# Candidate search by band gap across crystals that contain indium

To find which of 9 crystals that contain indium reaches a band gap of 2.4 eV (within 0.1 eV), candidates were run one by one with PBE0 in PySCF. Prior to the calculations, each structure was relaxed with PBEsol. The mean atomic mass of every candidate is already known and is listed below.

| candidate | structure | mean atomic mass (u) |
|---|---|---|
| AlIn2Sb3 | P3m1 | 103.7 |
| AlInSbAs | R3m | 84.6 |
| In2CS | P3m1 | 68.4 |
| Al2InAs3 | P3m1 | 65.6 |
| In2SbP | P-4m2 | 95.6 |
| In2TlP3 | P3m1 | 87.8 |
| AlGa2InP4 | P3m1 | 50.6 |
| YInN2 | P3m1 | 57.9 |
| YSc2InN4 | C2/m | 43.7 |

Among crystals that contain indium, a higher mean atomic mass has mostly gone with a smaller band gap in earlier results, and the search uses this as a guide. First up is AlInSbAs, at 1.3 eV. Since the result falls short, AlGa2InP4 is chosen for its lower mean atomic mass of 50.6 u. Result: 2.4 eV. The crystal meets the requirement, so no further candidates are checked. Total: two runs.